## Tuning the mean nearest-neighbour distance of SiO2 (P6_3/mmc) by biaxial strain in the (10-10) plane

At which biaxial strain in the (10-10) plane does the mean nearest-neighbour distance of SiO2 (P6_3/mmc) come to 1.597 Å, to within 0.001 Å? This question is addressed through PET-MAD-S 1.6 calculations carried out in UPET 0.3.1. The runs are restricted to -1.6, -0.8, 0, +0.8 and +1.6 %, and no other settings are available.

The initial run was made at −1.6 % and produced 1.592 Å. Because stretching a crystal usually moves its atoms apart, a value that is too low indicates which side of the range to pursue. The run at −0.8 % was chosen on that basis and yields 1.597 Å. The result is within the tolerance, so no further runs are required.